### Finding the biaxial strain in the (0001) plane at which MnS (R-3m) reaches a target volume per atom

To answer at which biaxial strain in the (0001) plane the volume per atom of MnS (R-3m) reaches 15.81 Å³ within 0.03 Å³, runs with PBEsol in GPAW 26.7.0 are carried out. Only the settings -3.6, -2.4, -1.2 and 0 % were available for the runs.

The first run, at 0 %, gives 16.00 Å³. It is known that stretching a crystal usually gives it more volume. With the present value too high, the next run therefore uses -1.2 %, which yields 15.79 Å³. Since this result is close enough to the target of 15.81 Å³, the search ends. Interpolating between the runs gives about -1.09 % as the setting for exactly 15.81 Å³.